### Mean nearest-neighbour distance of ZnS (zinc blende) as a function of biaxial strain in the (001) plane

This section determines the biaxial strain in the (001) plane at which the mean nearest-neighbour distance of ZnS (zinc blende) reaches 2.3364 Å, within 0.0008 Å, using r2SCAN+D3(BJ) calculations in VASP. Calculations are available only at the settings 0, +0.8, +1.6 and +2.4 %.

The opening run is made at +1.6 % and gives 2.3317 Å.

Physical reasoning fixes the next step. The present value is too low, and stretching a crystal usually moves its atoms apart, so the search continues with +2.4 %, giving 2.3369 Å. With the result inside the tolerance, the search is complete after two runs.